One candidate at a time, the elastic constant C33 of 14 crystals that contain aluminium is calculated with PET-MAD-S 1.6 in UPET 0.3.1 until one comes to 108.99 GPa within 10.00 GPa. The table sets out the mean nearest-neighbour distance of every candidate, as known from earlier calculations.

```
candidate           mean nearest-neighbour distance (Å)
MgAl (P4/mmm)                                     2.963
Al6SbAs3N2 (P3m1)                                 2.190
Hf4AlN3 (P6_3/mmc)                                2.331
AlBP2 (P3m1)                                      2.086
AlB2N3 (I-4m2)                                    1.645
YAl2Ga3N6 (P3m1)                                  1.947
AlIn2SbP2 (P-3m1)                                 2.709
AlIn4Sb3P2 (R3m)                                  2.624
Al2GaInBP5 (R3m)                                  2.273
Al6Ag (R-3)                                       2.818
AlIn4As2P3 (R3m)                                  2.518
AlInB2As4 (R3m)                                   2.220
Al3In2P4N (R3m)                                   2.283
ScAlGaN3 (I4mm)                                   2.019
```

For crystals that contain aluminium, earlier data link a larger mean nearest-neighbour distance to a lower elastic constant C33 in most cases, and this steers the selection. The search starts with Al6Ag, which gives 151.72 GPa. The last result is too high, so a crystal with a larger mean nearest-neighbour distance comes next: MgAl, at 2.963 Å. It gives 105.30 GPa. Close enough to 108.99 GPa, so this crystal is the one looked for.